## Which of the crystals that contain fluorine has the wanted density

Which of 10 crystals that contain fluorine has a density of 6.001 g/cm³, within 0.200 g/cm³? The density is calculated for one candidate at a time with PET-MAD-S 1.6 in UPET.

Each candidate is listed below with its mean atomic mass, which is already known.

```
candidate            mean atomic mass (u)
Na4BrF3 (Pm-3m)                     28.61
Ba2HI2F (P2_1/m)                    91.41
SnBiF (P-6m2)                      115.56
AlF3 (ReO3 type)                    20.99
AlSbP2F2 (P2/m)                     41.45
SbF3 (Fm-3m)                        44.69
NaAsNF (R3m)                        32.73
CaHF (half-Heusler)                 20.03
Co2NF (P-4m2)                       37.72
Ba3CaCl4F4 (I4mm)                   55.82
```

Earlier results for crystals that contain fluorine show that a higher mean atomic mass mostly goes with a higher density. This guides the choice of candidates.

Starting with SnBiF gives 8.811 g/cm³. Above the target. The search turns to Ba3CaCl4F4, whose mean atomic mass is 55.82 u, a lower value. Its result is 4.177 g/cm³. Below the target. The search turns to Ba2HI2F, whose mean atomic mass is 91.41 u, a higher value. Its result is 5.216 g/cm³. This search ends with no crystal found. It used three runs. The wanted mean atomic mass is expected between 91.41 u and 115.56 u, based on the results and the search rule. The candidates not yet computed all fall outside that range. The best result is 5.216 g/cm³, obtained for Ba2HI2F.